### Finding the strain along [001] under uniaxial stress that gives Ca3CdF8 (Cmmm) a wanted volume per atom

The task: find the strain along [001] under uniaxial stress at which Ca3CdF8 (Cmmm) has a volume per atom of 13.87 Å³, to within 0.01 Å³. Each run is a PBE calculation in VASP 6.6.1. The choice is limited to -3, -2, -1 and 0 %, the only settings at which runs can be made.

We start at 0 % and get 13.95 Å³. The current value is too high. Since stretching a crystal usually gives it more volume, we choose -1 %, and the result is 13.90 Å³. A linear estimate from the last two runs points to about -1.6 %, so we run at -2 %, the closest setting, and get 13.86 Å³. This meets the target within the tolerance, and the search ends.

Here are all the runs from this text, in the order they were carried out.

| strain (%) | volume per atom (Å³) |
|---|---|
| 0 | 13.95 |
| -1 | 13.90 |
| -2 | 13.86 |